## Which of the crystals that contain phosphorus has the wanted longitudinal speed of sound

Among 8 crystals that contain phosphorus, one with a longitudinal speed of sound of 5.9 km/s is sought, within 0.1 km/s. The longitudinal speed of sound comes from SevenNet-0 runs in SevenNet 0.13.0, one candidate after the other. Below is the mean nearest-neighbour distance for each candidate, as found in earlier calculations.

| candidate | structure | mean nearest-neighbour distance (Å) |
|---|---|---|
| Mo4BP2C | P-3m1 | 2.26 |
| Li3LaBiP | P3m1 | 2.71 |
| Ga5InP6 | R3 | 2.40 |
| AlGa3In6P10 | C2 | 2.48 |
| In3Sb2P | Imm2 | 2.69 |
| Ga4As3P | P-43m | 2.44 |
| KBa4P3O | I4/mcm | 2.70 |
| Al2In4SbAs4P | P1 | 2.53 |

Among crystals that contain phosphorus, a larger mean nearest-neighbour distance has mostly gone with a lower longitudinal speed of sound in earlier results. The choice follows this trend.

For AlGa3In6P10, the first candidate, the longitudinal speed of sound comes out as 4.8 km/s. Below the target. Ga5InP6 has a smaller mean nearest-neighbour distance, 2.40 Å, and gives 5.2 km/s. A straight line through the last two results puts the target at a mean nearest-neighbour distance of about 2.26 Å. Mo4BP2C comes nearest among those left, at 2.26 Å, and gives 6.9 km/s. After three runs, no match has been found. The results and the guiding rule place the mean nearest-neighbour distance of the wanted crystal between 2.26 Å and 2.40 Å, but no untried candidate lies in that interval. The nearest value came from Ga5InP6: 5.2 km/s.